# How to pick, from crystals that contain boron, a crystal with a chosen bulk modulus

We want to find, among 10 crystals that contain boron, a crystal with a bulk modulus of 405.2 GPa, allowing 8.0 GPa either way. The bulk modulus is calculated for one candidate after another with LDA in GPAW. From earlier calculations, we already know the formation energy of each candidate. They are listed here.

| candidate | structure | formation energy (eV/atom) |
|---|---|---|
| GaCu2BSe4 | I-4 | -0.2886 |
| ZrHfB2 | P4/mmm | -0.4002 |
| InB3P4 | I-42m | -0.1097 |
| InB3N4 | P-43m | -0.5223 |
| GaBP2 | P-4m2 | -0.1873 |
| B2PN | R3m | -0.4344 |
| Al2BAs2P | I-4m2 | -0.2059 |
| AlGa2BP4 | P-42m | -0.3142 |
| BAs | zinc blende | -0.0325 |
| BN | wurtzite | -1.5543 |

A useful pattern from earlier results: among crystals that contain boron, a higher formation energy mostly comes with a lower bulk modulus. We will use this as a guide.

1. Our first calculation is for ZrHfB2, with a result of 185.6 GPa.
2. Too low. The next candidate should have a lower formation energy, so we take BN, at -1.5543 eV/atom, and get 404.7 GPa.

We are now close enough to the target of 405.2 GPa, and this crystal is the one we wanted.